We want the change in volume per atom of GaNi2Cu2Ag3 (Pmmm) to be -4.0 %, within 0.3 %. The question is which pressure gives this. Calculations with PBE in VASP answer it. The allowed settings are 3, 6, 9 and 12 GPa. We cannot run a calculation at any other setting.

First, a run at 9 GPa. This gives -6.0 %.

This is too low. One run does not show which way to go. So a second run is made at 12 GPa. It gives -7.6 %.

The last two runs define a straight line. On it, the target lies at roughly 5.2 GPa. The closest setting we can use is 6 GPa, which gives -4.2 %.

This value is close enough to the target of -4.0 %. The search stops here.